Calculations with VASP, using PBE+D3(BJ), are employed to determine the biaxial strain in the (0001) plane at which the strain normal to the plane of TiMo3Te4Se4 (P3m1) equals -0.54 % to within 0.10 %. Calculations are, however, available only at -2, -1, +1 and +2 %, so the answer must be drawn from these settings alone.

At -1 %, the calculation yields 0.46 %. Because a crystal that is stretched in a plane usually gets thinner across it, a value that is too high indicates which side of the range to explore. The next run, at +2 %, yields -1.07 %. Drawing a straight line through the two most recent results, one expects the target at roughly +1.0 %. At +1 %, the nearest available setting, the value is -0.51 %. The target of -0.54 % is thereby met to within the tolerance, and the search stops here.